### The volume per atom of Au4S3O3 (C2) as a function of biaxial strain in the (001) plane

At what biaxial strain in the (001) plane would the volume per atom of Au4S3O3 (C2) reach 17.09 Å³, within 0.03 Å³? Calculations with PET-OMAD-S in UPET were used to find out. Only a fixed set of settings was available for the simulations: 0, +1, +2 and +3 %.

Starting at +1 %, the calculation returned 16.89 Å³. The value so far was too low. Since stretching a crystal usually gives it more volume, the next run used +3 %, which gave 17.30 Å³.

A linear estimate from the last two runs put the target near +2.0 %, so the run was made at +2 %, the closest setting available. It gave 17.09 Å³. That settled it. The result lay within the tolerance, and three runs had been enough.